### Selection of a crystal by minimum direct gap from crystals that contain aluminium

Which of 9 crystals that contain aluminium had a minimum direct gap of 0.651 eV, to within 0.100 eV, was determined by calculating one candidate at a time with PBE in CP2K. The crystal structures had been relaxed beforehand with PBEsol. For all candidates, the mean atomic mass had been known in advance:

```
candidate          mean atomic mass (u)
Al2In3As5 (Imm2)                     77
Al2GaInP4 (P3m1)                     45
Al2InB5N8 (I-4m2)                    21
AlSbO4 (P-42_1m)                     35
SrZrAl2O6 (Imm2)                     33
Sr3AlN3 (P6_3/m)                     47
YScAl2N4 (P2/m)                      30
AlInCu2O4 (C2/m)                     42
YAlN2 (Pm)                           36
```

Earlier results for crystals that contain aluminium had shown that those with a higher mean atomic mass mostly had a smaller minimum direct gap. This guided the choice of candidates.

The first candidate, Al2In3As5, gave a minimum direct gap of 0.465 eV. Since the value was below the target, the search moved to a lower mean atomic mass with Sr3AlN3, at 47 u, which gave 0.669 eV. Sr3AlN3 gave 0.669 eV, which met the target of 0.651 eV, and the search ended after two runs.